Calculations with GFN1-xTB, run in tblite 0.8.0, were used to find the biaxial strain in the (0001) plane that brings the volume per atom of In2AsP (R3m) to 26.333 Å³, allowing a deviation of 0.090 Å³. Calculations for this entry are available only at -3, -1.5, 0, +1.5 and +3 %.

A first calculation at 0 % returns 27.252 Å³.

The value so far is too high, and since stretching a crystal usually gives it more volume, the next setting to try is -3 %, which gives 26.337 Å³.

This result lies within the tolerance, and the search ends.